Here 9 crystals of two elements are searched for a mean nearest-neighbour distance of 2.03 Å, within 0.03 Å, with one candidate at a time calculated by PET-OMAD-S in UPET 0.3.1. Already known for each candidate is the mean atomic mass, given in the following table.

```
candidate  structure  mean atomic mass (u)
In2Te      CdI2 type                   119
SiSn              Cc                    73
Si2C           Fd-3m                    23
MgF2            Pa-3                    21
AlNi          P4/mmm                    43
Ru3W            R-3m                   122
Sb4N5           I4/m                    62
HfSi            Pnma                   103
CuSn2       fluorite                   100
```

Among crystals of two elements, a higher mean atomic mass has mostly gone with a larger mean nearest-neighbour distance in earlier results, and this guides the search.

1. First comes Ru3W, with a mean nearest-neighbour distance of 2.63 Å.
2. That is too high, so a crystal with a lower mean atomic mass comes next: Sb4N5, whose mean atomic mass is 62 u. It gives 2.17 Å.
3. Taking a straight line through the last two results, a mean atomic mass of about 44 u should meet the target. This makes AlNi, at 43 u, the next choice, and it gives 2.48 Å.
4. Here the rule of thumb fails: AlNi moved the result away from the target, and the mean atomic mass is clearly not all that counts. The search proceeds. With the result above the target, MgF2 is chosen for its lower mean atomic mass of 21 u. It gives 2.02 Å.

So MgF2, with 2.02 Å, is the crystal sought, found after four runs.